## Crystals that contain tin screened for a given formation energy

The task was to find which of 10 crystals that contain tin had a formation energy of -1.86 eV/atom, within 0.10 eV/atom. The formation energy was calculated with r2SCAN in VASP for one candidate at a time.

For each candidate, the volume per atom was available from previous calculations. These values are listed here.

| candidate | volume per atom (Å³) |
|---|---|
| WSiSn (Cm) | 16.53 |
| Ca3HfSnO7 (I4mm) | 13.63 |
| GeSnO4 (Cmmm) | 10.72 |
| SiGe2Sn (I-42d) | 24.64 |
| MgCdSn2O6 (R3) | 12.12 |
| NiSn (CsCl type) | 15.85 |
| Ni2Sn (P6_3/mmc) | 13.63 |
| Si7GeSn2C2 (Cm) | 18.42 |
| Zr2SnPb3O9 (Cm) | 14.44 |
| ThRu2Sn2 (I4/mmm) | 21.64 |

Previous results for crystals that contain tin pointed to a higher formation energy in those with a larger volume per atom, and this served as the guide for the search. First, Ni2Sn was calculated, giving a formation energy of -0.11 eV/atom. The result was above the target, and we moved to a smaller volume per atom with GeSnO4 (10.72 Å³), which gave -1.86 eV/atom. This crystal met the requirement, and no further candidates were checked.